The aim is to identify which of 11 crystals that contain molybdenum has a mean nearest-neighbour distance of 2.1860 Å, to within 0.0300 Å. The mean nearest-neighbour distance is calculated with PBE in Quantum ESPRESSO 7.5, one candidate at a time.

For all candidates, the mean atomic mass is known in advance and is given below.

```
candidate	structure	mean atomic mass (u)
NbW2Mo	P4mm	139.13
TaMoCN	Pmm2	75.73
Ni6WMo	P-6m2	78.99
NbMoSi2Ge2	Pm	65.05
CrMoN2	P-3m1	43.99
TiMoCN	R3m	42.46
Ga2MoO6	P4_2/mnm	36.82
SrCaWMoO8	I-4	44.62
MoO3	ReO3 type	35.99
Nb2MoN3	P-3m1	53.96
Mo4BP2C	P-3m1	58.57
```

For crystals that contain molybdenum, previous results suggest that the mean atomic mass and the mean nearest-neighbour distance tend to rise together: those with a higher mean atomic mass mostly have a larger mean nearest-neighbour distance. This serves as a guide in the present search.

Starting with MoO3, the calculated mean nearest-neighbour distance is 1.9081 Å.

The result is below the target, which points to a crystal with a higher mean atomic mass. For NbMoSi2Ge2, with a mean atomic mass of 65.05 u, the value obtained is 2.5717 Å.

A straight line through the last two results places the target at a mean atomic mass of about 48.16 u. Of the remaining candidates, SrCaWMoO8 comes nearest, with 44.62 u, and it gives 1.9159 Å.

A linear estimate from the last two results puts the target near a mean atomic mass of 53.03 u. The closest remaining candidate is Nb2MoN3 (53.96 u), which yields 2.1888 Å.

As this value is within the tolerance of the target, the search is concluded, and this crystal is the one sought.